### Finding a target density within crystals of the NiAs type

Which of 10 crystals of the NiAs type has a density of 5.61 g/cm³, within 0.40 g/cm³? Candidates are calculated one by one with PET-OMAD-S in UPET.

Already at hand is the mean atomic mass of every candidate:

| candidate | mean atomic mass (u) |
|---|---|
| TiTe | 87.73 |
| CdO | 64.20 |
| TaP | 105.96 |
| HgS | 116.33 |
| TaAs | 127.94 |
| LiAs | 40.93 |
| TaN | 97.48 |
| PtPb | 201.14 |
| SiGe | 50.36 |
| RhBi | 155.94 |

In earlier results on crystals of the NiAs type, mean atomic masses and densities mostly rise together: a higher mean atomic mass, a higher density. That guides the choice.

Starting with HgS gives 9.28 g/cm³.

To bring the value down, the next candidate has a lower mean atomic mass: CdO (64.20 u). It returns 8.08 g/cm³.

Too high. A crystal with a lower mean atomic mass comes next: LiAs, at 40.93 u. It gives 4.26 g/cm³.

Linear estimate from the last two results: a mean atomic mass near 49.15 u. Of the remaining candidates, SiGe, at 50.36 u, comes nearest. Result: 4.76 g/cm³.

The search ends without a match. Judging by the results so far and the rule behind the search, the wanted crystal should have a mean atomic mass between 50.36 u and 64.20 u. None of the untried candidates falls in that range. The closest result was that of SiGe, at 4.76 g/cm³.